At which share of Si replaced by Sb does the lattice parameter a of PtSi (Pnma) reach 5.73 Å, within 0.02 Å? We answer this with PBEsol calculations in VASP. Runs are only possible at the settings 0, 6.25, 12.5 and 25 %.

A first run at 25 % yields 5.95 Å.
12.5 % is tried next and gives 5.73 Å. It was the only direction left, because the first run used an extreme setting and its value was too high.
This is within the tolerance, so the search ends.